Memo: biaxial strain in the (111) plane needed to reach a target mean nearest-neighbour distance for SiGe7 (P-43m)

Target: a mean nearest-neighbour distance of 2.409 Å for SiGe7 (P-43m), within 0.002 Å. The setting varied is biaxial strain in the (111) plane, and the mean nearest-neighbour distance is calculated with PBEsol using GPAW 26.7.0. Only the following settings can be checked: -1.6, -0.8, 0, +0.8 and +1.6 %.

The first run, at 0 %, gives 2.433 Å.

Current result: too high. It is known that stretching a crystal usually moves its atoms apart. That points to −1.6 %, which gives 2.410 Å. This lies within tolerance of the target of 2.409 Å, and the search ends after two runs.